We look for the share of Sn replaced by Zr that gives KLaSn2O6 (P4/mmm) a density of 5.90 g/cm³, to within 0.05 g/cm³. Each run is a SevenNet-0 calculation in SevenNet 0.13.0. We may pick from 0, 25, 50, 75 and 100 %. No other setting can be run.

First try: 100 %. This gives 5.19 g/cm³.

Because the first run sat at the end of the range and came out too low, only one side can be searched. 50 % is tried next. It yields 5.66 g/cm³.

Next comes a linear estimate. The last two runs point to about 24 %. At 25 %, the closest setting, the result is 5.89 g/cm³.

This is within the tolerance. The search ends.